Consider NbPtTe4 (P2/m). Calculations with r2SCAN+D3(BJ) in VASP are used to find the pressure at which its density equals 8.900 g/cm³, to within 0.040 g/cm³. Only the settings 0, 1.5, 3 and 4.5 GPa are open to calculation, so the search proceeds over this list alone.

At 0 GPa, the starting point, the result is 8.171 g/cm³. At this stage the value is too low. It is known that pressure raises the density, and so the setting 3 GPa should bring the value closer to the target. The run gives 8.721 g/cm³. If the last two results are joined by a straight line, the target falls at about 4.0 GPa. We calculate at 4.5 GPa, the available setting nearest to it, and get 8.926 g/cm³. The result lies within the tolerance, and the search for 8.900 g/cm³ is complete after three runs.